## How to pick, from sheets that contain selenium, a crystal with a given net spin moment per atom

Our question is which of 8 sheets that contain selenium has a net spin moment per atom of 0.142 μB, allowing a tolerance of 0.030 μB. We calculate the net spin moment per atom with LDA in GPAW 26.7.0, one candidate after another. The structures used here were not relaxed with the same method but had been relaxed beforehand with PBE+D3(BJ).

We can draw on earlier calculations here, since they give the density of states near the Fermi level of every candidate. The table that follows summarizes them.

```
candidate                 form  DOS within 0.2 eV of the Fermi level (states/eV per atom)
ZrVTe2Se2             2 layers                                                       0.61
TiVTe2Se2         single layer                                                       0.66
MnFeTeSe          single layer                                                       0.77
VPtSe3S           single layer                                                       0.56
Cr2SeS2    parallel, S over Cr                                                       0.81
VSnSe4            single layer                                                       0.45
VSe2                  2 layers                                                       0.77
Hf2VSe6           single layer                                                       0.53
```

For sheets that contain selenium, earlier results suggest that a higher density of states near the Fermi level usually goes together with a larger net spin moment per atom. This gives us a useful hint about which candidate to try next.

1. The first candidate is VSnSe4, and the calculation gives a net spin moment per atom of 0.006 μB.
2. That falls short of the target, so we move to a higher density of states near the Fermi level and calculate Hf2VSe6 (0.53 states/eV per atom). The result is 0.129 μB.

This crystal therefore meets the target of 0.142 μB within the tolerance, and the search stops after two runs.